Finding the share of Ca replaced by Sr that gives Ca (fcc) the wanted volume per atom

Question: which share of Ca replaced by Sr brings the volume per atom of Ca (fcc) to 41.87 Å³, within 0.50 Å³? We use PBEsol calculations in VASP to find out. The available settings are 0, 25, 50, 75 and 100 %. No other values can be used.

The first run is at 25 %. It gives 43.22 Å³. This is too high. One run does not show which way to go. So we make a second run at 50 %. It gives 46.05 Å³.

That was the wrong direction. The next run is at 0 %, on the other side. It gives 40.60 Å³. No setting meets the tolerance. The neighbouring settings 0 % and 25 % give results on either side of 41.87 Å³. The better of the two is 0 %, at 40.60 Å³. Linear interpolation puts the target near 12 %.